I wanted to find the strain along [001] under uniaxial stress at which TiN (rock salt) has a Fermi velocity of 7.19 ×10⁵ m/s, give or take 0.01 ×10⁵ m/s, and used rSCAN in VASP to get there. My runs are limited to -2, -1, 0, +1 and +2 %, with nothing in between.

At -2 % the first calculation gives 7.42 ×10⁵ m/s.

With the first run placed at one end of the range of settings and its result too high, all remaining candidates lie on a single side. Among them, 0 % comes next, and it gives 7.34 ×10⁵ m/s.

The change was in the right direction, just too small, so the next run was at +1 %, which gives 7.27 ×10⁵ m/s.

A linear estimate from the last two runs gives roughly +2.1 %, so the next run was at +2 %, the closest I can do, with 7.20 ×10⁵ m/s.

That falls inside the tolerance, and the search took four runs in total.